**Which of the crystals that contain germanium has the wanted density?**

Here it is shown how one of 12 crystals that contain germanium can be found with a density within 0.30 g/cm³ of 2.47 g/cm³. Each calculation is made with PBEsol in the unnamed plane-wave code and covers a single candidate.

Each candidate has a known mean atomic mass, and these values are listed in the following table.

| candidate | mean atomic mass (u) |
|---|---|
| Si3GeSn4 (R3m) | 79.0 |
| ZrGe3O8 (Cmmm) | 36.4 |
| Si3GeO8 (P312) | 23.7 |
| TiGeO4 (I-4m2) | 30.7 |
| Rh2SiGe (P2_1/c) | 76.6 |
| Hf2CoCuGe2 (R3m) | 104.1 |
| PdIr3Si2Ge2 (Pm) | 110.6 |
| GeSnC2 (P-4m2) | 53.8 |
| Si5GeSn2 (R3m) | 56.3 |
| VGe (P2_13) | 61.8 |
| Ca3GeSe4 (Pmmm) | 63.6 |
| Zr2TiGe3O9 (Amm2) | 39.5 |

Among crystals that contain germanium, a higher mean atomic mass has mostly been found together with a higher density in earlier results. The search is guided by this rule.

A value of 6.46 g/cm³ is obtained for GeSnC2, the first candidate.

The value is too high. The next candidate is therefore Si3GeO8, whose mean atomic mass of 23.7 u is lower, and 2.43 g/cm³ is found for it.

Since the result is close enough to the target, 2.47 g/cm³, this crystal is taken as the answer.